The task is to find which of 11 films with (10-10) faces has a surface energy of 1.48 J/m², within 0.07 J/m². The surface energy is calculated for one candidate at a time, with PET-OMat-S in UPET 0.3.1.

Earlier calculations give the mean nearest-neighbour distance of each candidate. The table lists them.

```
candidate          crystal structure    film  mean nearest-neighbour distance (Å)
Pb3Te2Se(10-10)                P-3m1  11.8 Å                                3.041
SiC(10-10)                 NiAs type   4.9 Å                                1.964
InP(10-10)                  wurtzite  14.6 Å                                2.550
GaSn(10-10)                NiAs type   3.8 Å                                2.871
Ga5InAs3P3(10-10)               P31m  18.1 Å                                2.420
Al3NiCu2(10-10)                P-3m1   3.6 Å                                2.470
ZrHf2Ta3N6(10-10)              P-62m   4.6 Å                                2.049
NiPt(10-10)                     R-3m   3.8 Å                                2.492
ScGaN2(10-10)                   R-3m   4.5 Å                                1.938
Ir(10-10)                        hcp  11.8 Å                                2.687
NbMn(10-10)                     R-3m   5.2 Å                                2.410
```

Among films with (10-10) faces, a larger mean nearest-neighbour distance mostly goes with a lower surface energy. Earlier results show this. The choice of candidate follows from it.

1. InP(10-10) is calculated first. Its surface energy is 0.51 J/m².
2. This lies below the target. The search moves to a smaller mean nearest-neighbour distance. The candidate is ZrHf2Ta3N6(10-10) (2.049 Å), and it gives 2.16 J/m².
3. This lies above the target. The search moves to a larger mean nearest-neighbour distance. The candidate is NbMn(10-10) (2.410 Å), and it gives 1.45 J/m².

That is the crystal looked for. No further candidates are needed.